# Target band gap among crystals of space group Pm-3m that contain oxygen

Among 8 crystals of space group Pm-3m that contain oxygen, one with a band gap of 2.23 eV, within 0.05 eV, is sought. Candidates are calculated one at a time with LDA (VWN) in FLEUR. Geometries come from a prior relaxation with PBEsol.

Already known for all candidates is the mean atomic mass:

| candidate | mean atomic mass (u) |
|---|---|
| Ca3SnO | 50.99 |
| Mg3ZnO4 | 25.29 |
| MgZn3O4 | 35.56 |
| Ca3GeO | 41.77 |
| Na3AuO | 56.39 |
| Hf3NbO8 | 63.03 |
| Li3AuO | 46.76 |
| ZnNi3O4 | 38.18 |

In earlier results for crystals of space group Pm-3m that contain oxygen, the band gap is mostly smaller where the mean atomic mass is higher. Candidates are chosen accordingly.

The first candidate is Ca3SnO, with a band gap of 0.00 eV.

Too low. Next is Mg3ZnO4, whose mean atomic mass is lower at 25.29 u, giving 2.26 eV.

The value falls inside the tolerance, so the search stops with this crystal.